This workflow looks for the strain along [0001] under uniaxial stress that brings the density of CoNiTe2 (P-3m1) to 8.805 g/cm³, with a tolerance of 0.006 g/cm³. The calculations use PBEsol in SIESTA 5.4.2. The set of settings for which runs can be carried out is fixed to -2, -1, 0, +1 and +2 %.

The first run, at 0 %, gives 8.760 g/cm³. So far the value is too low. It is known that stretching a crystal usually lowers its density, and this points to −1 % as the next setting. The run there returns 8.793 g/cm³. The last step went the right way but not far enough, so the next run is at −2 %, further on. It gives 8.825 g/cm³. The search ends without a setting inside the tolerance. Between −2 % and −1 %, two adjacent settings, the result passes through 8.805 g/cm³, yet neither run is close enough. The nearer one is −1 %, giving 8.793 g/cm³, and a linear estimate puts the target at roughly −1.4 %.